# A target band gap for Se (P3_221) and the biaxial strain in the (10-10) plane that yields it

We vary the biaxial strain in the (10-10) plane for Se (P3_221). The goal is a band gap of 0.474 eV, within 0.010 eV. The calculations use vdW-DF-cx in VASP 6.6.1. Settings in between cannot be run. The allowed settings are -1.6, -0.8, 0, +0.8 and +1.6 %.

At 0 %, the first run gives 0.349 eV. We are below the target. With one run, the trend is unknown. The next run is at -0.8 % and gives 0.410 eV. The last two runs give a linear estimate of about -1.64 %. The nearest available setting is -1.6 %. There we get 0.471 eV. This result matches 0.474 eV within the tolerance. So the search is complete.